### A surface energy to order: choosing from films that contain indium

My aim was a crystal with a surface energy of 0.769 J/m², within 0.090 J/m², chosen from 14 films that contain indium. I calculated each candidate's surface energy in turn with PET-OMAD-S in UPET 0.3.1. The table below lists the mean nearest-neighbour distance for every candidate, taken from earlier calculations.

| candidate | crystal structure | film | mean nearest-neighbour distance (Å) |
|---|---|---|---|
| Sc2InN3(001) | Immm | 19.2 Å | 2.18 |
| BaAl2In2(010) | Imm2 | 7.1 Å | 2.91 |
| Li3GaIn(11-20) | R3m | 6.8 Å | 2.71 |
| AlInSbN(11-20) | R3m | 5.9 Å | 2.10 |
| Ga2In2SbAs3(010) | Cm | 4.2 Å | 2.49 |
| InAu(110) | P4/mmm | 13.0 Å | 2.89 |
| ScInN2(110) | P4/mmm | 9.1 Å | 2.22 |
| InBi(11-20) | NiAs type | 6.5 Å | 2.96 |
| Sc3In2N5(100) | C2/m | 18.6 Å | 2.16 |
| GaInBiAs(11-20) | R3m | 8.8 Å | 2.57 |
| InAs(110) | zinc blende | 4.3 Å | 2.60 |
| In2PBr(100) | Pmn2_1 | 4.1 Å | 2.63 |
| In2AgAsSe2(100) | I-4m2 | 6.4 Å | 2.59 |
| InB2Sb3(100) | Imm2 | 3.9 Å | 2.31 |

For films that contain indium, earlier results show a clear tendency: a larger mean nearest-neighbour distance mostly comes with a lower surface energy. I let this guide the choice. The search opens with Ga2In2SbAs3(010), whose surface energy turns out to be 0.440 J/m². The result is below the target, so I picked InB2Sb3(100), whose mean nearest-neighbour distance is smaller at 2.31 Å. It gives 0.616 J/m². Drawing a straight line through the last two results, I expect the target near a mean nearest-neighbour distance of 2.15 Å. The closest candidate left is Sc3In2N5(100), at 2.16 Å, which gives 2.842 J/m². By a straight line through the last two points, the target should lie at a mean nearest-neighbour distance near 2.30 Å. I chose ScInN2(110) (2.22 Å) and got 1.037 J/m². So the trail goes cold. The rule behind my search, read together with the values already in hand, points to a mean nearest-neighbour distance somewhere from 2.22 Å to 2.31 Å. None of the untried crystals has one there. Of everything I computed, InB2Sb3(100) came nearest, with 0.616 J/m².